# Ag2AuBi2 (Cmce): finding the biaxial strain in the (100) plane that gives a chosen in-plane stress

Goal: find the biaxial strain in the (100) plane at which Ag2AuBi2 (Cmce) has an in-plane stress of -1.5 GPa (±0.3 GPa). All runs used PBEsol in VASP. Runs are only available at -2.4, -1.2, +1.2 and +2.4 %.

At +2.4 % the result is 1.7 GPa. More stretching needs more tensile stress. With the current value too high, that points to +1.2 %, and the run there gives 1.3 GPa. That moved the right way but too little. At -1.2 % I get -1.5 GPa. That is within the tolerance, so the search stops here.